The question considered here is which strain along [001] under uniaxial stress brings the volume per atom of TaPt4MoSi6 (Pm) to 15.034 Å³, to within 0.008 Å³. It is answered by calculations in MACE with MACE-MPA-0. Runs were possible at -1.6, -0.8, 0, +0.8 and +1.6 % only, and the discussion below is confined to these settings.

Beginning at 0 %, the first run returns 15.070 Å³. At -1.6 %, the calculation gives 14.991 Å³. This setting was selected because the preceding value was too high and because stretching a crystal usually gives it more volume. From the last two runs, a linear estimate gives about -0.73 %. Of the available settings, -0.8 % lies closest, and it yields 15.030 Å³. The result agrees with the target of 15.034 Å³ to within the tolerance, so no further runs are required.

All calculations discussed in this section are summarised below in chronological order.

```
strain (%),volume per atom (Å³)
0,15.070
-1.6,14.991
-0.8,15.030
```